**Selection of a crystal by elastic constant C11 among crystals of space group Fm-3m**

Target: an elastic constant C11 of 305 GPa, within 10 GPa. Candidates: 9 crystals of space group Fm-3m. Method: PBEsol in GPAW, one candidate per run.

Values of mean nearest-neighbour distance for each candidate, from earlier calculations, are listed below.

```json
[
  {"candidate": "Sr2LuFeO6", "mean nearest-neighbour distance (Å)": 2.070},
  {"candidate": "K2NaInF6", "mean nearest-neighbour distance (Å)": 2.277},
  {"candidate": "Y6AlGaC2", "mean nearest-neighbour distance (Å)": 2.610},
  {"candidate": "Li3Zn", "mean nearest-neighbour distance (Å)": 2.755},
  {"candidate": "K2TaSbO6", "mean nearest-neighbour distance (Å)": 2.151},
  {"candidate": "Cs2NaLaCl6", "mean nearest-neighbour distance (Å)": 2.945},
  {"candidate": "Sr2YFeO6", "mean nearest-neighbour distance (Å)": 2.076},
  {"candidate": "Cs2NaScCl6", "mean nearest-neighbour distance (Å)": 2.739},
  {"candidate": "Cs2NaYCl6", "mean nearest-neighbour distance (Å)": 2.845}
]
```

Earlier results for crystals of space group Fm-3m show that those with a larger mean nearest-neighbour distance mostly have a lower elastic constant C11. This guides the choice of candidates. Starting with Cs2NaLaCl6, the result is 41 GPa. Below target. Next is K2NaInF6, with a smaller mean nearest-neighbour distance (2.277 Å). Result: 90 GPa. Too low. Moving to a smaller mean nearest-neighbour distance, the next run is Sr2LuFeO6 (mean nearest-neighbour distance 2.070 Å), with a result of 302 GPa. This crystal is the one sought, and the search ends.